**Finding the biaxial strain in the (0001) plane that gives SiGe3Sn4 (P3m1) a chosen density**

At what biaxial strain in the (0001) plane does the density of SiGe3Sn4 (P3m1) reach 5.210 g/cm³, within 0.020 g/cm³? Calculations with PBEsol in GPAW answer this. Each run must use one of the listed settings. These are -1.5, 0, +1.5 and +3 %.

First try: +3 %. This gives 5.091 g/cm³. We know that stretching a crystal usually lowers its density. The current value is too low. This points to 0 % as the next setting. The result is 5.317 g/cm³.

Draw a straight line through the last two results. It hits the target at about +1.4 %. We run the nearest setting, +1.5 %, and get 5.204 g/cm³. At +1.5 %, the result of 5.204 g/cm³ meets the target. In total, three runs were made.